# Finding the biaxial strain in the (001) plane at which Mo (bcc) reaches a target density

At what biaxial strain in the (001) plane does Mo (bcc) reach a density of 9.914 g/cm³, within 0.020 g/cm³? Calculations with spline MEAM in LAMMPS can answer that, as follows. Only the following settings can be run: -1.6, -0.8, 0, +0.8 and +1.6 %.

A first run at -1.6 % comes out at 10.234 g/cm³. The value so far is too high. Since stretching a crystal usually lowers its density, the next setting to try is 0 %, which gives 10.028 g/cm³. The linear estimate from the last two runs is about +0.89 %. The nearest setting I can use is +0.8 %, and it gives 9.921 g/cm³. That falls within the tolerance around the target, which ends the search.